Finding the thickness of a film with (111) faces at which Fe3Pt (Cu3Au type) reaches a target net spin moment per atom

For Fe3Pt (Cu3Au type), which thickness of a film with (111) faces brings the net spin moment per atom to 2.121 μB? We accept a result within 0.005 μB. Calculations are done with PBEsol, using GPAW. The setting is limited to a fixed set. It can take 4.2, 6.4, 8.5 and 10.6 Å, and nothing in between.

Starting at 8.5 Å gives 2.137 μB. The value is too high. We do not yet know the direction, so we try 6.4 Å. This gives 2.215 μB. The last step went the wrong way. So the next run is on the other side, at 10.6 Å. It gives 2.124 μB. This is within the tolerance. The search ends after three runs.